Calculations with PET-OMat-S, performed in UPET 0.3.1, were used to establish at which share of Bi replaced by As the lattice parameter a of MgBi2O6 (P4_2/mnm) came to 4.905 Å within a tolerance of 0.004 Å. Only the settings 0, 6.25, 12.5 and 25 % were accessible to the calculations.

Starting at 0 %, the calculation gave a value of 4.939 Å. Because the opening run sat at an extreme of the range and its result exceeded the target, the search continued from the one side left open. Setting 12.5 % was tried next and yielded 4.893 Å. With the target enclosed by the runs at 0 % and 12.5 %, the next calculation was carried out at 6.25 % and yielded 4.914 Å. Between the neighbouring settings 6.25 % and 12.5 % the value passed the target of 4.905 Å, yet both results remained outside the tolerance. Setting 6.25 % gave the closest value, 4.914 Å, and a straight line through the two results reached the target near 8.9 %.

The table below lists each of these runs in the order in which it was performed.

\begin{tabular}{lr}
\hline
share replaced (\%) & a (Å) \\
\hline
0 & 4.939 \\
12.5 & 4.893 \\
6.25 & 4.914 \\
\hline
\end{tabular}